Which share of V replaced by Nb gives VMoS4 (single layer) a lattice parameter b of 5.59 Å? A result within 0.01 Å counts as a hit. Runs are made with PBE in the unnamed plane-wave code. Only a fixed set of settings is available. These are 0, 33.3, 66.7 and 100 %.

The first setting tried is 100 %. It yields 5.69 Å.
The first run was made at an extreme setting. Its result was too high. That leaves only the settings on one side. The next choice is 66.7 %, which gives 5.64 Å.
A linear estimate from the last two runs points to about 33 %. We take the nearest setting, 33.3 %. The result is 5.59 Å.
The result agrees with 5.59 Å within the tolerance. The search ends after three runs.